Search among films that contain magnesium for a target density of states near the Fermi level

Among 10 films that contain magnesium, the search looks for a density of states near the Fermi level of 0.152 states/eV per atom, allowing 0.030 states/eV per atom. Each candidate is calculated separately with r2SCAN in VASP. Known values of the mean nearest-neighbour distance, from previous calculations, for all candidates:

| candidate | crystal structure | film | mean nearest-neighbour distance (Å) |
|---|---|---|---|
| Mg2Cu3Si(10-10) | P6_3/mmc | 12.9 Å | 2.534 |
| BaMg2(10-10) | P6_3/mmc | 11.4 Å | 3.311 |
| MgAl2AgAu2(10-10) | P-3m1 | 11.6 Å | 2.639 |
| MgIr2Si(110) | Heusler | 8.4 Å | 2.527 |
| YMgTl(10-10) | P-62m | 19.4 Å | 3.010 |
| MgGaAu2(10-10) | P6_3/mmc | 11.4 Å | 2.639 |
| Mg4Ni3(110) | C2/m | 11.4 Å | 2.472 |
| MgTaN2(110) | P4/mmm | 6.5 Å | 2.107 |
| Mg2Sc(10-10) | P6_3/mmc | 5.5 Å | 3.114 |
| MgAlB4(100) | Immm | 9.1 Å | 1.915 |

For films that contain magnesium, earlier results link a larger mean nearest-neighbour distance to a higher density of states near the Fermi level in most cases. Candidates are chosen with this in mind.

Run 1: Mg4Ni3(110), with a density of states near the Fermi level of 0.621 states/eV per atom. Since the value is above the target, the search moves to a smaller mean nearest-neighbour distance. MgAlB4(100), at 1.915 Å, yields 0.162 states/eV per atom. This matches 0.152 states/eV per atom within the tolerance. The search ends here.